Goal: among 13 films that contain mercury, find one with an electron affinity of 4.6 eV (tolerance 0.1 eV). Each candidate is calculated separately in Quantum ESPRESSO at the PBEsol level.

Each candidate already has a calculated band gap. These are:

| candidate | crystal structure | film | band gap (eV) |
|---|---|---|---|
| ZnHgSe2(100) | – | 11 Å, Se at the surface | 0.831 |
| Hg2AsI(11-20) | R3m | 6.7 Å | 1.578 |
| Cd3HgTe4(010) | Cm | 4.6 Å | 2.044 |
| Hg5Te3Se2(11-20) | R3m | 6.8 Å | 0.659 |
| ZnHgSeS(11-20) | P3m1 | 6.1 Å | 1.520 |
| Zn4HgS5(11-20) | R3m | 7.7 Å | 1.810 |
| CdHgSeS(11-20) | R3m | 4.2 Å | 1.493 |
| MgHgO2(11-20) | P3m1 | 5.1 Å | 1.590 |
| MgHg4Te5(100) | I-4m2 | 9.2 Å | 0.766 |
| BaSrHgAs2(11-20) | P3m1 | 9.2 Å | 0.826 |
| Hg2P3Cl(001) | C2/c | 3.7 Å | 1.897 |
| HgTe(10-10) | wurtzite | 16.0 Å | 0.155 |
| ZnHg2Te2S(010) | Imm2 | 6.6 Å | 0.529 |

Guide for the choice: in earlier results for films that contain mercury, a larger band gap mostly comes with a smaller electron affinity.

Beginning with CdHgSeS(11-20) gives 4.1 eV.

To bring the value up, ZnHgSe2(100) is chosen (band gap 0.831 eV, smaller). Result: 4.6 eV.

It meets the target of 4.6 eV. This is the crystal sought.